### Determination of the biaxial strain in its plane yielding a specified film height for GaTe (single layer)

The question is at which biaxial strain in its plane the film height of GaTe (single layer) comes to 4.990 Å, within 0.004 Å. It was answered by calculations with PBE using VASP. Runs are restricted to the settings 0, +0.8, +1.6 and +2.4 %.

The calculation at 0 %, the first of the series, gave 5.019 Å. With the first run placed at the end of the range and its value found to be too high, the settings on one side were excluded. The calculation at +0.8 % followed and gave 4.992 Å. The target of 4.990 Å was thus met within the tolerance, and no further runs were made.